The question was which of 15 crystals that contain hafnium comes to a formation energy of -3.305 eV/atom, within 0.100 eV/atom. I calculated the formation energy one candidate at a time with PBEsol in VASP.

For each candidate, the mean nearest-neighbour distance is known from earlier calculations. Here they are:

| candidate | mean nearest-neighbour distance (Å) |
|---|---|
| Hf3Si3As8 (C2) | 2.4592 |
| CaHfCo2O6 (R32) | 1.9320 |
| Hf4SiGeSn2O16 (P-4m2) | 1.8617 |
| Zr2HfMoN4 (C2/m) | 2.1996 |
| HfInCu2 (Heusler) | 2.7326 |
| Sr2ZrHfO6 (P4/mmm) | 2.2221 |
| Sr4Hf3NbO12 (P-1) | 2.1416 |
| ZrHfTiPdSi4 (Pm) | 2.5208 |
| ZrHf2SiO8 (Pmm2) | 1.9777 |
| HfTa2W2C5 (Imm2) | 2.1975 |
| Sr2ZrHfO6 (Pmma) | 2.1568 |
| Hf3Ti2N5 (Immm) | 2.1636 |
| Hf2TiCN2 (Pm) | 2.1997 |
| Zr2HfSiO8 (I-42m) | 1.8874 |
| HfTa2NbC4 (Cm) | 2.2264 |

The choice was guided by earlier results for crystals that contain hafnium, where those with a larger mean nearest-neighbour distance mostly also have a higher formation energy. For Hf3Si3As8, the first one I calculated, the result was -0.241 eV/atom. Being too high, the result pointed to a crystal with a smaller mean nearest-neighbour distance. That was Zr2HfSiO8, at 1.8874 Å, with a result of -3.403 eV/atom. That makes this crystal the one being looked for, and the search stops here.